For NiO2 (P-3m1), the biaxial strain in the (0001) plane is sought at which the density equals 4.895 g/cm³ within a tolerance of 0.008 g/cm³. The density is calculated with PBE+D3(BJ) using the unnamed plane-wave code. Calculations are available only at -1.5, -0.75, 0, +0.75 and +1.5 %.

At +1.5 %, the starting point, the calculation gives 4.881 g/cm³. The value obtained so far is too low. Since stretching a crystal usually lowers its density, the next setting is 0 %, which gives 4.959 g/cm³. The target lies between the results at 0 % and +1.5 %, so the next run is made at +0.75 %, between the two. It gives 4.919 g/cm³. No available setting meets the target. The results for the adjacent settings +0.75 % and +1.5 % bracket 4.895 g/cm³, yet both fall outside the tolerance. The nearest result is that of +1.5 %, namely 4.881 g/cm³, and a straight line between the two results reaches the target at roughly +1.22 %.